This section searches 13 crystals of three elements for one with a minimum direct gap of 3.590 eV within 0.200 eV. Each candidate's minimum direct gap is calculated in turn with PBE, using GPAW 26.7.0.

Earlier calculations give the following values of formation energy for the candidates.

```
candidate,structure,formation energy (eV/atom)
LaAlSe3,I-4m2,-1.3039
YOF,R-3m,-3.8870
In2HgSe4,I-4,-0.4800
ZrSi3C4,P3m1,-0.0825
SnPb2Te4,Ama2,-0.2325
ScAlN2,I4_1/amd,-1.4266
Sc4InN5,I4/m,-1.4383
CdPbF4,P4/mmm,-2.2414
Mg4TeSe3,P3m1,-1.1497
Ga2InP3,I-4m2,-0.3428
W3MoO12,P4,-2.0947
B2SbAs,P3m1,0.2414
LuYO3,R32,-3.5042
```

In earlier work on crystals of three elements, those with a higher formation energy were mostly found to have a smaller minimum direct gap. Candidates are picked with this in mind. The first candidate is YOF, whose minimum direct gap comes out at 5.017 eV. With the value above the target, a candidate with a higher formation energy is needed, and W3MoO12 (-2.0947 eV/atom) gives 0.424 eV. Linear estimate from the last two results: formation energy about -3.3301 eV/atom. Closest remaining candidate: LuYO3, at -3.5042 eV/atom. Result: 4.313 eV. This is too high, so a crystal with a higher formation energy comes next: CdPbF4, whose formation energy is -2.2414 eV/atom. It gives 3.537 eV. This is the crystal that was sought, and the search ends here.